The strain along [001] under uniaxial stress at which Cs2SnI4Br2 (Imm2) reaches a desired volume per atom

This search asks which strain along [001] under uniaxial stress gives Cs2SnI4Br2 (Imm2) a volume per atom of 45.888 Å³, to within 0.030 Å³. Each step is a PBE calculation in VASP. Only the settings -1.6, -0.8, 0, +0.8 and +1.6 % are available for calculation.

A first calculation at 0 % yields 46.031 Å³. The current value is too high. It is known that stretching a crystal usually gives it more volume, so the search shifts to −1.6 % and finds 45.692 Å³. A straight line through the last two runs reaches the target at about −0.67 %. The nearest available setting is −0.8 %, and it gives 45.867 Å³. That is within the tolerance, so the search stops here.